Finding a crystal with a given density among crystals that contain indium

Among 10 crystals that contain indium, we look for one with a density of 6.620 g/cm³ ± 0.200 g/cm³. Candidates are calculated one by one with PET-OMAD-S in UPET. The table lists the known mean atomic mass of every candidate.

| candidate | structure | mean atomic mass (u) |
|---|---|---|
| YInPt2P | P4/nmm | 125.0 |
| Al3In3As5P | Cm | 69.2 |
| GaIn3AsN3 | Cm | 66.4 |
| ScInAg2 | Heusler | 93.9 |
| InAuBi | half-Heusler | 173.6 |
| ScInN2 | R-3m | 46.9 |
| AlGa6InN8 | Cm | 42.0 |
| YAlInN3 | C2/m | 45.5 |
| InAlSb2 | R3m | 96.3 |
| InAuSn | Amm2 | 143.5 |

The choice follows a trend from earlier results for crystals that contain indium: where the mean atomic mass is higher, the density is mostly higher as well.

The first calculation, for YAlInN3, gives a density of 6.318 g/cm³. The last result is below the target, so ScInN2 follows, whose mean atomic mass of 46.9 u is higher. It yields 6.585 g/cm³. This crystal is the match, and the search concludes.